We look for the strain along [111] under uniaxial stress that gives AlRu (CsCl type) a maximum zone-centre phonon frequency without LO shift of 277.76 cm⁻¹, within 3.00 cm⁻¹. Each run is a SevenNet-l3i5 calculation in SevenNet. Runs were possible at a fixed set of settings only. These were -3, -2, -1 and 0 %.

The search begins at -3 %, with a result of 301.61 cm⁻¹. A value that is too high at an end of the range leaves just one direction to go. So the search moves to -1 %. This run gives 256.35 cm⁻¹. A straight line through the last two runs hits the target at about -1.9 %. The nearest available setting is -2 %. It gives 278.11 cm⁻¹. That meets the target of 277.76 cm⁻¹. The answer is -2 %, with 278.11 cm⁻¹, found after three runs.